Runs with PBE in FLEUR are made on 11 crystals with the antifluorite structure, one candidate at a time, to find one with a band gap of 2.475 eV to within 0.100 eV. These runs used structures relaxed previously with PBEsol. The mean atomic mass of every candidate is already known and is listed below.

| candidate | mean atomic mass (u) |
|---|---|
| K2O | 31.40 |
| Cd2Pt | 139.97 |
| Al2Au | 83.64 |
| Al2Cu | 39.17 |
| Rb2O | 62.31 |
| Cu2S | 53.05 |
| Li2Se | 30.95 |
| Na2S | 26.01 |
| K2S | 36.75 |
| Ta2Co | 140.28 |
| K2Se | 52.39 |

For crystals with the antifluorite structure, earlier data show a smaller band gap mostly accompanying a higher mean atomic mass. That trend informs which candidate comes next. A first run on Ta2Co returns a band gap of 0.000 eV. Since that is too low, Cu2S is run next for its lower mean atomic mass (53.05 u). It gives 0.000 eV. As the result is below the target, the next candidate should have a lower mean atomic mass. Na2S, at 26.01 u, comes out at 2.540 eV. That is the one. Three runs in all.